Search among 12 crystals that contain indium for an effective hole mass of 0.543 mₑ, within 0.050 mₑ. Method: LDA (VWN) in FLEUR MaX-R8.1, one candidate per run. The crystal structures were relaxed beforehand with PBEsol. The table below lists the band gap of every candidate, taken from earlier calculations.

```
candidate   structure  band gap (eV)
AlInTl2Se4      I-42m           0.39
La2GaInO6         R-3           3.28
Sc2AlInN4        R-3m           1.28
ScAl2InN4         R3m           1.47
Al2InP3          P3m1           1.17
ScInN2             Pm           1.39
ScInN2            R3m           1.30
ScInN2       I4_1/amd           1.53
ScInN2           R-3m           1.78
GaInN2           P3m1           0.37
InTlTe5           I-4           0.31
YGa2InO6        P-3m1           1.87
```

Among crystals that contain indium, a larger band gap mostly goes with a larger effective hole mass, according to earlier results. The search uses this.

Starting with AlInTl2Se4, the calculation gives 0.460 mₑ. That is too low. Next comes a crystal with a larger band gap: Al2InP3, at 1.17 eV. It gives 0.287 mₑ. The result for Al2InP3 moved away from the target, against the rule of thumb. Band gap is not all that counts. The search continues. With the value too low, a larger band gap is sought, and ScAl2InN4 (1.47 eV) is selected. It returns 0.700 mₑ. Linear estimate: target at band gap ≈ 1.36 eV. The closest remaining candidate, ScInN2 (Pm) at 1.39 eV, gives 0.580 mₑ. With a target of 0.543 mₑ, this crystal meets the criterion, and no further crystals are needed.